# Locating a crystal with a given change in volume per atom among point defects in crystals that contain molybdenum

Which of 13 point defects in crystals that contain molybdenum has a change in volume per atom of 5.199 %, to within 0.100 %? The change in volume per atom is calculated for one candidate at a time, with SevenNet-l3i5+D3(BJ) in SevenNet 0.13.0. Earlier calculations give the distance to the site's neighbours of each candidate, as listed in the table below.

| candidate | crystal structure | defect | mean distance to neighbours (Å) |
|---|---|---|---|
| Mo2Te3Se | P3m1 | Bi-doped, cell of 24 atoms | 2.764 |
| WMoS4 | R3m | In-doped, cell of 24 atoms | 2.558 |
| Mo2Se3S | P3m1 | I-doped, cell of 36 atoms | 2.703 |
| W3MoTe2Se6 | Pmm2 | I-doped, cell of 24 atoms | 2.714 |
| W2Mo2Se7S | Pm | As-doped, cell of 24 atoms | 2.542 |
| MoS2 | R3m | Ta-doped, cell of 36 atoms | 2.440 |
| MoSe2 | P6_3/mmc | S-doped, cell of 24 atoms | 2.428 |
| WMo3Se5S3 | P3m1 | 20% As | 2.558 |
| WMo3S8 | Pmm2 | Sb-doped, cell of 24 atoms | 2.719 |
| MoTeSe | P-6m2 | Bi-doped, cell of 24 atoms | 2.980 |
| WMoSe4 | P-6m2 | Sb-doped, cell of 24 atoms | 2.714 |
| Mo4Te3Se5 | P3m1 | Bi-doped, cell of 36 atoms | 2.822 |
| WMo3Se4S4 | R3m | P-doped, cell of 24 atoms | 2.405 |

For point defects in crystals that contain molybdenum, previous calculations suggest that the distance to the site's neighbours and the change in volume per atom tend to rise together. We choose the next candidate on that basis.

1. We start with I-doped W3MoTe2Se6. Its change in volume per atom is calculated to be 0.701 %.
2. The result is below the target, so we move to a crystal with a larger distance to the site's neighbours. We choose Bi-doped MoTeSe (2.980 Å), which gives 5.144 %.

The target of 5.199 % is met within the tolerance, so this is the crystal we wanted.